Selecting from crystals that contain bismuth by formation energy

Among 12 crystals that contain bismuth, we seek one whose formation energy is -0.62 eV/atom, to within 0.08 eV/atom. Runs in MACE with MACE-MPA-0+D3(BJ) give the formation energy candidate by candidate.

The volume per atom of each candidate is known from earlier calculations and appears below.

| candidate | structure | volume per atom (Å³) |
|---|---|---|
| NaBiS2 | R-3m | 23.22 |
| Bi4S3O3 | C2 | 20.06 |
| Bi4Sb2Te9 | C2/m | 33.17 |
| LaSc2BiO6 | R3 | 13.72 |
| Bi4I3Br | Cm | 39.04 |
| LaBiSe2O | P4/nmm | 24.04 |
| CuSiBiS | R3m | 22.48 |
| ZnCdBi4O12 | Pm | 14.13 |
| BiSb3S6 | Cm | 24.24 |
| Bi2TeSe2 | R-3m | 30.18 |
| AlBiO3 | cubic perovskite | 10.81 |
| BiSbTe2 | P3m1 | 33.24 |

The choice follows a trend seen in earlier results for crystals that contain bismuth. Those with a larger volume per atom mostly have a higher formation energy.

The first candidate is LaSc2BiO6, with a formation energy of -3.17 eV/atom. The value is too low. Next comes Bi4I3Br, with a larger volume per atom of 39.04 Å³, and it gives -0.57 eV/atom. This crystal is the one the search looks for, and the search ends after two runs.